One at a time, 11 crystals that contain lead are calculated with r2SCAN in VASP until one gives a minimum direct gap of 0.4 eV within 0.1 eV. For each candidate, the formation energy from earlier calculations is shown below.

| candidate | formation energy (eV/atom) |
|---|---|
| TaAlPb2O6 (Pmm2) | −2.46 |
| HfPbO3 (Amm2) | −2.86 |
| ZrHf2Pb3O9 (Cm) | −2.83 |
| CdPbS2 (I4/mcm) | −0.58 |
| Hf2SnPb3O9 (Amm2) | −2.45 |
| Cs2Pb2Br5Cl (Fmm2) | −1.65 |
| Ti4Pb2O9F2 (C2/m) | −3.01 |
| CdPbS2 (P3m1) | −0.59 |
| InPbI3 (Cmcm) | −0.81 |
| Cs4GePb3Br12 (Im-3m) | −1.52 |
| Rb2PbCl6 (Fm-3m) | −1.55 |

Earlier results for crystals that contain lead indicate that those with a higher formation energy mostly have a smaller minimum direct gap, which is used to guide the search.

We begin with CdPbS2 (P3m1), obtaining 2.1 eV.

Next is CdPbS2 (I4/mcm), whose formation energy of −0.58 eV/atom is higher. Its result is 0.4 eV.

This crystal is the one sought, and the search ends after two runs.